**Exercise: the strain along [1-100] under uniaxial stress that gives GeSn2Te3 (P-3m1) a chosen volume per atom**

At what strain along [1-100] under uniaxial stress is the volume per atom of GeSn2Te3 (P-3m1) equal to 29.161 Å³, within 0.010 Å³? We answer with PBEsol runs in VASP. Runs are possible only at -1.2, 0, +1.2 and +2.4 %.

At 0 %, the first run gives 29.296 Å³. The value is too high. We know that stretching a crystal usually gives it more volume, so -1.2 % is the setting to try, and it yields 29.167 Å³. The result meets the target 29.161 Å³ within the tolerance, so no further run is needed.